# Matching a target electron affinity within films that contain oxygen

We screened 16 films that contain oxygen for an electron affinity of 3.1 eV, within 0.2 eV, by calculating one candidate at a time with r2SCAN in VASP. The calculations were carried out on structures relaxed with PBE. Earlier calculations had provided the band gap for every candidate, as summarised in the following table.

| candidate | crystal structure | film | band gap (eV) |
|---|---|---|---|
| BaFe2P2O8(100) | P-1 | 4.0 Å | 1.19 |
| ZrHfO4(010) | P2_1/m | 7.2 Å | 4.05 |
| Si4SeO7(110) | – | 12 Å, Se at the surface | 3.13 |
| Mg5CdO6(100) | C2/m | 13.9 Å | 1.56 |
| LiBiO3(11-20) | R-3c | 10.9 Å | 0.29 |
| RbAlO2(100) | Pna2_1 | 8.5 Å | 2.93 |
| Ga2O3(100) | C2/m | 6.1 Å | 2.63 |
| ScNbO4(001) | I4_1/a | 10.6 Å | 3.65 |
| LiGaO2(110) | P4/mmm | 8.5 Å | 1.28 |
| NbVO4(100) | I-4m2 | 3.9 Å | 0.53 |
| SrHfO3(100) | I4/mcm | 5.8 Å | 4.14 |
| Ag2CO3(001) | P2_1/m | 15.0 Å | 1.07 |
| MgO(001) | Pm-3n | 6.6 Å | 0.79 |
| Cs2O(11-20) | R-3m | 10.6 Å | 0.79 |
| GeSnO4(100) | Pmn2_1 | 9.3 Å | 0.78 |
| Ba2YTaO6(110) | Fm-3m | 6.0 Å | 2.65 |

Previous results on films that contain oxygen showed the band gap and the electron affinity mostly moving in opposite directions, those with a larger band gap having a smaller electron affinity. This guided the search. The first candidate was Ba2YTaO6(110), with a calculated electron affinity of 2.5 eV. Since the value fell short of the target, the next candidate was chosen with a smaller band gap. The calculation for Mg5CdO6(100) (1.56 eV) yielded 3.0 eV. The search among crystals ended here, as this candidate matched the target within the tolerance.